The question now is which of 11 crystals of space group Pm has a formation energy of -1.69 eV/atom, to within 0.03 eV/atom. I calculate the formation energy with PBEsol in GPAW 26.7.0, one candidate at a time.

I already know the mean atomic mass of all candidates. Here it is:

| candidate | mean atomic mass (u) |
|---|---|
| Ta4Nb3MoC6 | 83.61 |
| Cu3AgRh2 | 84.05 |
| Ti4Ni4Si2GeSn | 56.15 |
| Ni3RuSiGe3 | 65.39 |
| Ta2W2Si5Ge3 | 90.66 |
| FeCo2Pd5 | 88.23 |
| TiNiPt2Si4 | 76.13 |
| Ta3WSi2Ge2 | 116.01 |
| Al3In3Sb5P | 88.77 |
| CoNiPdPt | 104.78 |
| Na8Tl2Br2Cl7F | 50.98 |

Within crystals of space group Pm, earlier results point to a trend: the mean atomic mass and the formation energy mostly increase together. I choose the next candidate with this in mind.

The first candidate is Ta2W2Si5Ge3. It gives -0.34 eV/atom. That is too high, so I turn to a crystal with a lower mean atomic mass: Na8Tl2Br2Cl7F, at 50.98 u. It gives -1.70 eV/atom. This is close enough to the target of -1.69 eV/atom, so I stop here with this crystal after two runs.